# Share of Se replaced by S as a route to a target volume per atom in Zn3CdTeSe3 (Pmm2)

The share of Se replaced by S is varied until the volume per atom of Zn3CdTeSe3 (Pmm2) comes to 26.5 Å³, within 0.1 Å³. The runs use PBE in VASP. Only 0, 33.3, 66.7, 83.3 and 100 % are possible as settings for the runs.

The first run, at 83.3 %, gives 24.2 Å³. Too low so far. To learn the direction, a second run is made at 66.7 %, giving 24.7 Å³.

By a linear estimate from the last two runs, the target lies at about 7 %. The next run uses the nearest setting, 0 %, and gives 26.5 Å³. This is within the tolerance. The search is complete.